Biaxial strain in the (0001) plane as a control on the maximum zone-centre phonon frequency without LO shift of Ti3Ga (P6_3/mmc)

Using PET-OMat-S in UPET 0.3.1, we look for the biaxial strain in the (0001) plane that brings the maximum zone-centre phonon frequency without LO shift of Ti3Ga (P6_3/mmc) to 273 cm⁻¹, allowing a tolerance of 2 cm⁻¹. No settings other than -1.5, -0.75, 0, +0.75 and +1.5 % were considered in the runs.

We begin at 0 %, where the calculation yields 270 cm⁻¹.

The value lies below the target. Since one run alone cannot show the direction, we try -1.5 % next and obtain 285 cm⁻¹.

The target lies between the results at -1.5 % and 0 %, so the next run is at -0.75 %, between the two. It gives 278 cm⁻¹.

The settings -0.75 % and 0 % are neighbours in the available range, and the target of 273 cm⁻¹ lies between their results, yet neither result falls within the tolerance. The closest is 0 %, with 270 cm⁻¹. A straight line between the two results would reach the target at about -0.28 %.